Crystals that contain mercury: selection by band gap

Candidates are drawn from 8 crystals that contain mercury, and for each in turn the band gap is calculated with PBE+D3(BJ) in SIESTA 5.4.2. The aim is a value of 0.804 eV, within 0.030 eV. Values of the volume per atom from earlier calculations are given for each candidate in the table below.

| candidate | volume per atom (Å³) |
|---|---|
| Cd2HgSeS2 (P3m1) | 26.7 |
| CsHgF3 (cubic perovskite) | 19.3 |
| Hg2TeSe (P-4m2) | 32.3 |
| HgPbTeSe (P3m1) | 38.2 |
| Cd7HgTe2S6 (P3m1) | 27.0 |
| Hg5PbS6 (Pm) | 26.6 |
| ZnHgTeSe (P3m1) | 29.3 |
| MgHg3Te2S2 (P3m1) | 29.6 |

Earlier results for crystals that contain mercury show that those with a larger volume per atom mostly have a smaller band gap. This guides the choice of candidate. Starting with HgPbTeSe, one obtains 0.380 eV. The result falls short of the target. The next candidate is therefore Hg2TeSe, whose volume per atom is smaller at 32.3 Å³, and it yields 0.000 eV. Against expectation, the result for Hg2TeSe is further off, and the volume per atom alone cannot be relied upon. With the result below the target, CsHgF3 follows, having a volume per atom of 19.3 Å³, which is smaller. Its result is 1.074 eV. With the result above the target, Hg5PbS6 follows, having a volume per atom of 26.6 Å³, which is larger. Its result is 0.796 eV. As the value meets the target of 0.804 eV within the tolerance, the search ends with this crystal.